I was looking for one among 10 crystals of space group Amm2 with an isotopically pure lattice thermal conductivity at 300 K of 52 W/(m K), to within 1 W/(m K). Each candidate was calculated in turn in VASP using PBEsol.

The mean atomic mass of each candidate was already known and is listed below.

<table>
<tr><th>candidate</th><th>mean atomic mass (u)</th></tr>
<tr><td>AlGa3Sb4</td><td>90</td></tr>
<tr><td>Al4Sb3As</td><td>69</td></tr>
<tr><td>Al3InSb4</td><td>85</td></tr>
<tr><td>Ga3AlAs4</td><td>67</td></tr>
<tr><td>AlGa3P4</td><td>45</td></tr>
<tr><td>In4Sb3As</td><td>112</td></tr>
<tr><td>In4SbAs3</td><td>101</td></tr>
<tr><td>Al2In2SbAs3</td><td>79</td></tr>
<tr><td>Al2In2BiAs3</td><td>90</td></tr>
<tr><td>Al3InAs4</td><td>62</td></tr>
</table>

Among crystals of space group Amm2, earlier results showed mean atomic mass and isotopically pure lattice thermal conductivity at 300 K mostly moving in opposite directions: a higher mean atomic mass usually meant a lower isotopically pure lattice thermal conductivity at 300 K. This guided the choice. My first pick was AlGa3Sb4, with a result of 29 W/(m K). The result fell short, so the next pick was Al3InAs4, which has a lower mean atomic mass (62 u). That gave 23 W/(m K). The step to Al3InAs4 led away from the target, against expectation, so the mean atomic mass did not tell the whole story. The search continued. Since the value was too low, I went for AlGa3P4, with a lower mean atomic mass of 45 u. It came out at 52 W/(m K). That matched the target of 52 W/(m K) within the tolerance, which made this crystal the answer.